## Adjusting biaxial strain in the (0001) plane to reach a chosen mean nearest-neighbour distance in InAlN2 (P3m1)

I wanted to find the biaxial strain in the (0001) plane at which the mean nearest-neighbour distance of InAlN2 (P3m1) reaches 1.957 Å, within 0.001 Å, using PBEsol calculations in VASP. The available settings are limited to -0.5, 0, +0.5 and +1 %, and I have no runs at any other value.

Starting point: 0 %, result 1.953 Å.

The last value was too low. Because stretching a crystal usually moves its atoms apart, I chose +0.5 % for the next run, and it gave 1.957 Å.

The result lies within the tolerance of the target, so no further runs are needed.